To find the pressure that gives Ir (fcc) a Fermi velocity of 8.50 ×10⁵ m/s (within 0.02 ×10⁵ m/s), I ran GPAW with r2SCAN at several settings. We can only run it at 0, 5, 10 and 15 GPa.

I began with a run at 0 GPa. It came out at 8.07 ×10⁵ m/s.

Since the first setting sits at the edge of the range and fell short, only one direction is open. I ran 5 GPa next. The result is 8.22 ×10⁵ m/s.

A straight line through the last two runs reaches the target at about 14.3 GPa. The nearest available setting is 15 GPa. It gave 8.51 ×10⁵ m/s.

This lies within the tolerance of the target. The search took three runs.

Below is each run I described, in the same order.

```
pressure (GPa)	mean Fermi velocity (×10⁵ m/s)
0	8.07
5	8.22
15	8.51
```